Selection of a crystal by density from crystals of space group P3m1

This search looked for a density of 8.819 g/cm³, within 0.040 g/cm³, among 9 crystals of space group P3m1. The density was computed candidate by candidate with EAM in LAMMPS.

The candidates and their known mean atomic masses are listed below.

```
candidate	mean atomic mass (u)
Co3CuAg2	76
Fe3Co10Ni	58
Fe2Co5Ni3	58
Fe2Co5Pt3	99
Co5Ni2Cu	59
Ti2AlCu	47
Fe2Co3Ni	58
FeCo4Ni	58
Fe2Co5Pd3	73
```

For crystals of space group P3m1, earlier results indicated that the density was mostly higher when the mean atomic mass was higher. Candidates were picked on that basis. Candidate 1, Co3CuAg2, gave a density of 9.362 g/cm³. Too high. A lower mean atomic mass was sought, and Fe2Co5Pd3, at 73 u, gave 9.636 g/cm³. The rule of thumb failed for Fe2Co5Pd3, whose result lay further from the target. The mean atomic mass was therefore not the whole story, and the search proceeded. Since the value exceeded the target, Co5Ni2Cu was chosen for its lower mean atomic mass of 59 u. Its result was 8.831 g/cm³. This was the crystal sought, and the search for 8.819 g/cm³ ended after three runs.